Calculations with PBEsol, performed with SIESTA, are used to establish at which biaxial strain in the (001) plane the minimum direct gap of SiC (zinc blende) comes to 4.334 eV within 0.006 eV. The settings open to calculation are restricted to 0, +1, +2 and +3 %.

The starting point is 0 %, for which 4.448 eV is found.

A value that is too high was obtained in the first run, which used the end point of the range of settings. The remaining settings all lie on one side of it, and +2 % is taken next. It gives 4.371 eV.

A linear estimate from the last two runs places the target at about +3.0 %. The run is therefore made at +3 %, the nearest available setting, and yields 4.335 eV.

The tolerance is thereby met, and no further runs are needed.